Our candidates are 13 crystals that contain selenium. The goal is a maximum atomic spin moment of 1.40 μB, within 0.04 μB. Each calculation uses PBE+D3(BJ) in the unnamed plane-wave code and covers one crystal. We already know the volume per atom of each candidate from earlier calculations:

| candidate | volume per atom (Å³) |
|---|---|
| VSn2Se3S3 (P3m1) | 22.1 |
| YVSe4 (P-6m2) | 22.8 |
| VWSe2S2 (P3m1) | 18.2 |
| VMoSeS3 (P3m1) | 17.6 |
| LaVSe4 (P-6m2) | 24.6 |
| V2Sn2SeS7 (P3m1) | 19.9 |
| Nb3VSe8 (P3m1) | 20.3 |
| VAsSe2S2 (P3m1) | 19.3 |
| VBiSe4 (P-6m2) | 23.0 |
| VReSe2S2 (P3m1) | 17.5 |
| VPtSe4 (P-3m1) | 20.0 |
| MgTiP2Se6 (C2) | 22.5 |
| ReMo3Se2S6 (P-6m2) | 17.9 |

We can lean on earlier results for crystals that contain selenium. In those, crystals with a larger volume per atom mostly had a larger maximum atomic spin moment. The choice follows this trend.

First candidate: VReSe2S2. Its maximum atomic spin moment is 0.21 μB. We are below the target. So we look for a larger volume per atom. LaVSe4, at 24.6 Å³, gives 1.88 μB. Draw a straight line through the last two results. It reaches the target near a volume per atom of 22.6 Å³. The closest remaining candidate is MgTiP2Se6 (22.5 Å³), and it gives 0.75 μB. From the last two results, a straight line points to a volume per atom of roughly 23.7 Å³. We take VBiSe4, with 23.0 Å³, as the closest. It gives 0.97 μB. So far the results point to a window. The wanted crystal should have its volume per atom between 23.0 Å³ and 24.6 Å³. That follows from the data and from the rule we searched by. But no untried candidate sits in that window, so the search closes empty. Closest so far: VBiSe4, with 0.97 μB.